This search looks for the strain along [0001] under uniaxial stress that brings the mean nearest-neighbour distance of Al3AsP2 (P3m1) to 2.348 Å. A deviation of up to 0.001 Å is accepted. All runs use MACE-MPA-0+D3(BJ) in MACE 0.3.16. The set of possible settings was limited to -3.6, -2.4, -1.2 and 0 %.

Run one is at 0 %, with a result of 2.369 Å.

The value obtained so far is too high. Since stretching a crystal usually moves its atoms apart, the search moves to -2.4 %. This run gives 2.355 Å.

By a linear estimate, the target lies at roughly -3.6 %. The run is made at -3.6 %, the nearest available setting. It returns 2.348 Å.

The run at -3.6 % gives 2.348 Å, which is close enough to 2.348 Å. This concludes the search.